**Adjusting the biaxial strain in the (0001) plane to reach a target mean nearest-neighbour distance in GaTlTeSe (P-6m2)**

At which biaxial strain in the (0001) plane does the mean nearest-neighbour distance of GaTlTeSe (P-6m2) reach 2.6273 Å, within 0.0020 Å? To answer this I ran calculations with PBE+D3(BJ) in GPAW. Runs are possible only at the following settings: -3, -1.5, 0, +1.5 and +3 %.

The starting point was 0 %, where the result was 2.6498 Å.

It is known that stretching a crystal usually moves its atoms apart. As the value was too high, the next run used -3 %, and the result was 2.6271 Å.

As this is within the tolerance, no further runs were needed. The search took two runs in total.

Between the runs, exactly 2.6273 Å would lie at about -2.97 %, by interpolation.